## Which of the crystals of three elements has the wanted effective hole mass

Target: an effective hole mass of 2.267 mₑ, within 0.090 mₑ. The candidates are 14 crystals of three elements. We run PBE calculations in CP2K 2026.2, one crystal after another. We already have band gaps for all candidates from earlier calculations. They are listed below.

```
candidate,structure,band gap (eV)
PtSnSe4,Imma,0.405
TiCd2O4,Pbam,1.441
LuTaO4,Pc,3.658
ZrSi5N8,R-3m,1.526
Tl3IrF6,Fm-3m,1.214
Mg5Te3Se2,R3m,1.713
Nb2PbO6,R3,2.705
Y3C2I,P-3m1,0.325
YAlN2,R3m,1.794
NbBiO4,I-4m2,0.921
HfSiO4,P2_1/m,4.651
Mg4HfN4,P-43m,2.092
LiNbO3,R-3,3.962
Ga3InP4,Cm,0.895
```

We pick candidates using earlier results for crystals of three elements. In that group, band gaps and effective hole masses mostly rise together.

1. The search begins with LiNbO3, which gives 1.808 mₑ.
2. This is too low. So we pick a crystal with a larger band gap: HfSiO4, at 4.651 eV. It gives 2.297 mₑ.

This crystal meets the target of 2.267 mₑ within the tolerance. We stop here, after two runs.